For In3BP4 (P-43m), the pressure is varied until the density is within 0.005 g/cm³ of 4.477 g/cm³. All runs use GFN1-xTB in tblite. Calculations are available only at 0, 0.5, 1, 1.5 and 2 GPa.

At 0 GPa, the first calculation yields 4.446 g/cm³.

The current value is too low. Since pressure raises the density, the next setting is 1 GPa, which gives 4.500 g/cm³.

From the last two points, a straight line predicts the target at about 0.57 GPa. Running at 0.5 GPa, the nearest available value, gives 4.474 g/cm³.

This value meets the target within the tolerance, and the search is finished after three runs.